Setting the lattice parameter c of ThPd3 (P6_3/mmc) by share of Th replaced by Hf

We looked for the share of Th replaced by Hf that brings the lattice parameter c of ThPd3 (P6_3/mmc) to 9.918 Å (tolerance 0.030 Å), calculating with MACE-MPA-0 in MACE 0.3.16. The settings open to us are limited to 0, 25, 50, 75 and 100 %.

The first run, at 100 %, gives 9.349 Å. The opening run used the end setting and fell short. Only one side of the range is left to try, so the next run uses 75 %, giving 9.519 Å. Drawing a straight line through the last two results suggests about 16 %. The nearest setting we can use is 25 %, giving 9.789 Å. Linearly, the target should lie near 1 %. The closest setting available is 0 %, and it gives 9.932 Å. That meets the tolerance, and the search finishes after four runs.